Which of 8 crystals that contain aluminium has a band gap of 4.36 eV, within 0.20 eV? The band gap is calculated with optB88-vdW in SIESTA 5.4.2, one candidate at a time. The crystal structures come from an earlier relaxation with LDA.

The mean atomic mass of each candidate is already known:

```
candidate	structure	mean atomic mass (u)
RbYAl8	C2/m	39
Al2W	Cmmm	79
Al3GaO6	R3	25
Al8Cu3Rh	C2	42
NaZn2Al2	I4/mmm	42
GaAlAs2	Cm	62
ZnAl2O4	spinel	26
Al2CoO4	spinel	25
```

Earlier results for crystals that contain aluminium show that those with a higher mean atomic mass mostly have lower values of band gap. This guides the choice. Calculated first, Al2W gives 0.00 eV. That is too low, so a crystal with a lower mean atomic mass comes next: RbYAl8, with 39 u. It gives 0.00 eV. Too low. Moving to a lower mean atomic mass, the next candidate is Al3GaO6 (25 u), which yields 5.19 eV. A linear estimate from the last two results points to a mean atomic mass of about 27 u. The nearest remaining candidate is ZnAl2O4, at 26 u, which gives 4.48 eV. That meets the target of 4.36 eV, and the search stops after four runs.